**Determination of the share of Sn replaced by C at which SiSn (P-6m2) attains a target lattice parameter c**

To locate the share of Sn replaced by C giving a lattice parameter c of 5.469 Å (within 0.060 Å) for SiSn (P-6m2), a series of PBEsol+D3(BJ) calculations was run in GPAW 26.7.0. The grid of settings comprised 0, 33.3, 66.7, 83.3 and 100 % only.

Starting at 66.7 %, we obtained 5.650 Å. The value was too high. To establish which way to proceed, a second run was carried out at 100 %, with the result 5.331 Å. From the last two points, a linear estimate put the target at roughly 86 %. The closest setting, 83.3 %, was used next and gave 5.479 Å. This was within the tolerance, and the search ended.